Our aim is a crystal with an ionisation energy of 5.9 eV, within 0.1 eV, among 13 films that contain indium. We calculate candidates one after the other with r2SCAN in the unnamed code. The following table collects the band gap of the candidates from earlier calculations.

```
candidate,crystal structure,film,band gap (eV)
Mg2InCuS4(100),I-42m,8.4 Å,1.4
In2CuAgTe2Se2(100),C2,15.2 Å,0.9
Ga2In2Te5S(010),Cm,4.2 Å,1.6
TaInO4(001),P2/c,10.4 Å,3.3
InBPN(11-20),P3m1,5.1 Å,0.7
AlGa2InSb4(11-20),R3m,11.0 Å,0.8
YSc2In2N5(010),Imm2,9.2 Å,1.4
AlGaIn3Sb5(11-20),R3m,6.8 Å,0.4
AlGa2In3P6(100),C2,12.0 Å,1.6
AlGa2In2P5(010),Cm,6.0 Å,0.8
GaInP2(110),Pmn2_1,7.1 Å,1.3
In5AsP4(11-20),R3m,8.5 Å,1.5
ScAlIn2N4(010),Cm,5.1 Å,1.2
```

The search relies on earlier results for films that contain indium, in which a larger band gap mostly comes with a higher ionisation energy.

For InBPN(11-20), the first candidate, we get 5.1 eV. We are below the target and move to a larger band gap: In5AsP4(11-20), at 1.5 eV, yields 5.4 eV. The last value lies below the target, so the next candidate needs a larger band gap. We choose Ga2In2Te5S(010) (1.6 eV), which gives 5.8 eV. This crystal meets the criterion, and the search closes.